## The thickness of a film with (11-20) faces at which Si3C (R3m) reaches a given surface energy

Let us ask at what thickness of a film with (11-20) faces the surface energy of Si3C (R3m) equals 1.03 J/m², allowing a tolerance of 0.01 J/m². The answer comes from calculations with PBEsol, made in VASP. We are restricted to the settings 4.9, 6.6, 8.2 and 9.9 Å, since these are the only ones for which calculations can be run.

We begin at 6.6 Å and obtain 1.13 J/m².

Too high, then. To learn which way the value moves, a second run is made at 9.9 Å, yielding 0.97 J/m².

Between the results at 6.6 Å and 9.9 Å lies the target, so we calculate next at 8.2 Å, which lies between them, and find 1.04 J/m².

That is within the tolerance, and the search stops here.

The table below lists every run described above, in the order in which it was made.

| thickness (Å) | surface energy (J/m²) |
|---|---|
| 6.6 | 1.13 |
| 9.9 | 0.97 |
| 8.2 | 1.04 |